### Screening crystals that contain tin for a target minimum direct gap

Among 16 crystals that contain tin, we look for a minimum direct gap of 2.995 eV, allowing 0.100 eV. Candidates are calculated one after another with r2SCAN in VASP 6.6.1. From earlier calculations, the candidates have the following values of volume per atom.

| candidate | structure | volume per atom (Å³) |
|---|---|---|
| SnSiO4 | Cmmm | 9.861 |
| CsKSnH6O6 | R3 | 11.649 |
| Ge2SnO6 | C2/c | 13.335 |
| SnO2 | I4_1/amd | 13.589 |
| GeSnO3 | cubic perovskite | 12.899 |
| MgSn2O5 | Cmcm | 13.015 |
| Ba3TiSn2O9 | P4/mmm | 13.696 |
| Zr3Sn3N8 | R3 | 15.539 |
| SnPb4Se5 | I4/mmm | 29.073 |
| ZrGeSn2O8 | Cmm2 | 11.624 |
| SrTi2SnO6 | Amm2 | 12.357 |
| WSiSn2O8 | R3m | 26.511 |
| SnSiO4 | P321 | 19.422 |
| SnPb2Se3 | P-3m1 | 28.759 |
| Ba2Sn3PbO9 | P4/mmm | 13.959 |
| ZnCu2SnSeS3 | P1 | 20.594 |

For crystals that contain tin, earlier results suggest that the minimum direct gap is mostly smaller where the volume per atom is larger, and the search follows this trend.

1. The first candidate is ZrGeSn2O8, with a minimum direct gap of 2.583 eV.
2. The value is too low, and SnSiO4 (Cmmm), having a smaller volume per atom of 9.861 Å³, is therefore examined. It gives 2.983 eV.

The search ends here, since this crystal is the one that matches 2.995 eV.